Locating a given density among crystals of space group P6/mmm

The aim was to find which of 10 crystals of space group P6/mmm had a density of 6.44 g/cm³, within 0.40 g/cm³. The density was calculated with r2SCAN in the unnamed code for one candidate at a time.

The table below gives the known mean atomic mass of each candidate.

| candidate | mean atomic mass (u) |
|---|---|
| TlBi2 | 207.45 |
| Co | 58.93 |
| Au | 196.97 |
| AlFe2 | 46.22 |
| Al2Cu | 39.17 |
| CaB2 | 20.57 |
| Cd2S | 85.63 |
| Sc | 44.96 |
| K | 39.10 |
| Ca2F | 33.05 |

Earlier results for crystals of space group P6/mmm showed that those with a higher mean atomic mass mostly had a higher density, and this guided the choice of candidates. The search began with CaB2, which gave a density of 2.80 g/cm³. Being too low, the result led to the choice of Co, a crystal with a higher mean atomic mass of 58.93 u, which yielded 9.06 g/cm³. A linear estimate based on the last two results gave a mean atomic mass of about 42.88 u. The candidate Sc, with 44.96 u, was closest and resulted in 3.02 g/cm³. By a linear estimate from the two latest results, the target corresponds to a mean atomic mass of about 52.87 u. The closest remaining candidate, AlFe2 at 46.22 u, yielded 6.04 g/cm³. This result identified the crystal that had been sought, after four runs.